The question is at which pressure the volume per atom of Zr4As4C (I4/mmm) reaches 24.456 Å³, within 0.080 Å³. I approached it with MACE-MPA-0+D3(BJ) calculations in MACE 0.3.16. Please keep in mind that only 0, 1.5, 3 and 6 GPa can be computed. Intermediate settings are not accessible.

At 0 GPa, the calculation gives 25.444 Å³. At this point the result is too high. It is known that pressure lowers the volume per atom, so the search moves to 3 GPa. This gives 24.484 Å³. With the result inside the tolerance, the search stops at this point.